# Dependence of the maximum atomic spin moment of AuPdPt2 (Pmm2) on share of Pt replaced by Ni

To locate the share of Pt replaced by Ni that brings the maximum atomic spin moment of AuPdPt2 (Pmm2) to 0.698 μB (tolerance 0.007 μB), we carried out a series of PBE calculations with VASP 6.6.1. Calculations are available only at the following settings: 25, 50, 75 and 100 %.

The first run, at 25 %, gives 0.834 μB. The first run used the extreme setting and returned a value that was too high. This left settings on a single side of it, of which 50 % was tried next. The result was 0.786 μB.

A linear estimate from the last two results places the target near 96 %. At the closest available setting, 100 %, we obtain 0.700 μB. This agrees with the target of 0.698 μB within the tolerance, and the search ends after three runs.

For reference, all calculations are collected below in the sequence in which they were carried out.

| share replaced (%) | max. spin moment of an atom (μB) |
|---|---|
| 25 | 0.834 |
| 50 | 0.786 |
| 100 | 0.700 |